**Looking among crystals of three elements for one with the wanted band gap**

The question here is which of 12 crystals of three elements has a band gap of 3.19 eV, within 0.20 eV. The band gap is calculated with HSE06 in the unnamed code, one candidate at a time. Before these calculations, the structures had been relaxed with r2SCAN. For every candidate the mean atomic mass is already available, as shown in the following table.

| candidate | structure | mean atomic mass (u) |
|---|---|---|
| Ge3SnO8 | Immm | 38.72 |
| LaTaSe4 | Cmc2_1 | 105.96 |
| Sc2GeSe | R-3m | 60.38 |
| TaIr2Mo5 | P-4m2 | 130.64 |
| Ta3NbSe8 | C2/m | 105.63 |
| YIn4N5 | I4/mmm | 61.82 |
| LaInO3 | R-3c | 60.35 |
| InAgS2 | R-3m | 71.70 |
| MnAlRe | I4mm | 89.38 |
| Sc2Si2O7 | P2_1/m | 23.46 |
| Al6As5N | P31m | 45.88 |
| TaInO4 | P2/c | 59.96 |

For crystals of three elements, earlier results suggest that the mean atomic mass and the band gap mostly move in opposite directions: a higher mean atomic mass tends to mean a smaller band gap. I chose the candidates with this in mind. The first calculation, for Ta3NbSe8, gave 0.00 eV. Too low, so the search moved to a lower mean atomic mass. The next candidate, YIn4N5 with 61.82 u, gave 0.78 eV. Since the result is below the target, I moved to a lower mean atomic mass and took Sc2Si2O7 (23.46 u), which gave 6.57 eV. The linear estimate from the last two results is a mean atomic mass of about 45.85 u. The remaining candidate nearest to that is Al6As5N, at 45.88 u, and it gave 1.56 eV. From the two latest results, a straight line suggests a mean atomic mass of roughly 38.59 u. Among the remaining candidates, Ge3SnO8 is closest with 38.72 u. Its result was 3.28 eV. Since that is close enough to 3.19 eV, this crystal is the one the search was meant to find, and the search ends after five runs.